Using Quantum ESPRESSO with PBE, we search for the share of Se replaced by S that brings the longitudinal speed of sound of PbSe (rock salt) to 3.37 km/s within 0.02 km/s. The accessible settings are restricted to 0, 25, 50, 75 and 100 %.

The first run, at 0 %, gives 3.18 km/s. The opening run at an extreme setting came out too low, which leaves settings on one side only. At 25 %, the value is 3.29 km/s. The linear estimate is about 43 %. Its nearest available setting, 50 %, returns 3.37 km/s. With 3.37 km/s, the run at 50 % meets the target. The search took three runs.